### Finding the strain along [001] under uniaxial stress at which BaTi2PbO6 (Amm2) reaches a target density

The aim is the strain along [001] under uniaxial stress at which BaTi2PbO6 (Amm2) has a density of 7.03 g/cm³, to within 0.01 g/cm³. Calculations use PBEsol in VASP 6.6.1. Only the settings -1.6, -0.8, 0, +0.8 and +1.6 % are available for calculation, and no values in between can be run.

A first run at 0 % yields 7.07 g/cm³. It is known that stretching a crystal usually lowers its density. Because the current value is too high, the next run used +1.6 % and obtained 6.99 g/cm³. A linear estimate puts the target at roughly +0.80 %, so the next run is at +0.8 %, the closest setting. It gives 7.03 g/cm³. Since the result is within the tolerance, the search ends.

The following table gathers these runs in the order in which they were made.

| strain (%) | density (g/cm³) |
|---|---|
| 0 | 7.07 |
| 1.6 | 6.99 |
| 0.8 | 7.03 |